To see at which biaxial strain in the (001) plane Sc2Al3Mo4C3 (Cmcm) attains a mean nearest-neighbour distance of 2.286 Å, within 0.002 Å, we run a sequence of calculations with SevenNet-0 in SevenNet 0.13.0. The calculations are limited to a fixed set of settings, namely -1.6, -0.8, 0, +0.8 and +1.6 %, and no values in between are available.

Starting at +0.8 %, we find 2.289 Å. The value so far is too high. Since stretching a crystal usually moves its atoms apart, the next setting should lie on the side this indicates, and so we take 0 %, which gives 2.281 Å. Here the search ends without a match. The settings 0 % and +0.8 % are neighbours, and the target of 2.286 Å falls between their results, but neither result lies within the tolerance. The closer of the two is +0.8 %, at 2.289 Å. A straight line between the two results would reach the target at about +0.50 %.